We look for a crystal among 8 point defects in crystals that contain silicon whose substitution energy is 0.470 eV, to within 0.100 eV. Each candidate is calculated in turn with SevenNet-l3i5, using SevenNet 0.13.0. Previous calculations have established the change in volume per atom of each candidate. These values are collected here.

| candidate | crystal structure | defect | change in volume (%) |
|---|---|---|---|
| PdPtSi2 | Pmn2_1 | Au-doped, cell of 32 atoms | 1.0 |
| MgSiN2 | R-3m | Li-doped, cell of 28 atoms | -1.9 |
| SiGeN2O | Cm | Cl-doped, cell of 30 atoms | 2.0 |
| Si3Ge | P3m1 | Ga-doped, cell of 36 atoms | 0.3 |
| ScInSi2O7 | C2 | Sb-doped, cell of 33 atoms | 4.0 |
| Si3Ge9N16 | P1 | Sn-doped, cell of 28 atoms | 2.7 |
| Co2NiSi6 | P-3m1 | Ge-doped, cell of 36 atoms | 0.6 |
| SiGe | P3m1 | P-doped, cell of 24 atoms | -0.7 |

The choice of candidates is guided by earlier results for point defects in crystals that contain silicon, in which a larger change in volume per atom mostly came with a higher substitution energy.

1. We start with Au-doped PdPtSi2, which gives 1.457 eV.
2. This is too high, so a crystal with a smaller change in volume per atom is next: Ga-doped Si3Ge, whose change in volume per atom is 0.3 %. It gives 0.208 eV.
3. Following a straight line through the last two results, the target should lie near a change in volume per atom of 0.4 %. The closest remaining candidate, Ge-doped Co2NiSi6 at 0.6 %, gives 0.677 eV.

The search ends here without a match. Based on the results so far and the rule that guided the search, the wanted crystal should have a change in volume per atom between 0.3 % and 0.6 %, but none of the untried candidates falls in that range. The closest result came from Ge-doped Co2NiSi6, at 0.677 eV.